Among 12 crystals of space group P312 that contain oxygen, I looked for one with a band gap of 1.174 eV, give or take 0.100 eV. Each candidate was calculated separately with PBEsol in GPAW.

Here is the mean nearest-neighbour distance for each candidate, taken from earlier calculations:

```json
[
  {"candidate": "InAg5AsO6", "mean nearest-neighbour distance (Å)": 2.0547},
  {"candidate": "SrReTeO6", "mean nearest-neighbour distance (Å)": 2.0196},
  {"candidate": "Pb2SbAs3O12", "mean nearest-neighbour distance (Å)": 1.9464},
  {"candidate": "Pb2Sb3AsO12", "mean nearest-neighbour distance (Å)": 2.0091},
  {"candidate": "PbSbAsO6", "mean nearest-neighbour distance (Å)": 1.9574},
  {"candidate": "Ti3O", "mean nearest-neighbour distance (Å)": 2.0927},
  {"candidate": "SrMnTeO6", "mean nearest-neighbour distance (Å)": 1.9764},
  {"candidate": "SrBiAsO6", "mean nearest-neighbour distance (Å)": 1.9692},
  {"candidate": "Hf3O", "mean nearest-neighbour distance (Å)": 2.2645},
  {"candidate": "CaTiMoO6", "mean nearest-neighbour distance (Å)": 1.9661},
  {"candidate": "InAg5BiO6", "mean nearest-neighbour distance (Å)": 2.1416},
  {"candidate": "CaSbAsO6", "mean nearest-neighbour distance (Å)": 1.9348}
]
```

Looking at earlier results for crystals of space group P312 that contain oxygen, those with a larger mean nearest-neighbour distance tend to have a smaller band gap. I used that to pick candidates.

I started with CaTiMoO6, which gives 2.663 eV.

Since the result is above the target, I picked a crystal with a larger mean nearest-neighbour distance, Ti3O with 2.0927 Å, and got 0.000 eV.

A straight-line fit to the last two points suggests a mean nearest-neighbour distance of about 2.0369 Å. That makes SrReTeO6 (2.0196 Å) the best remaining pick, and it comes out at 0.000 eV.

Too low means going to a smaller mean nearest-neighbour distance. For SrBiAsO6 (mean nearest-neighbour distance 1.9692 Å) the result is 1.776 eV.

A straight line through the last two results puts the target at a mean nearest-neighbour distance of about 1.9863 Å. Of the candidates left, SrMnTeO6 is closest (1.9764 Å), and it gives 1.165 eV.

This one meets the target of 1.174 eV, so the search ends here after five runs.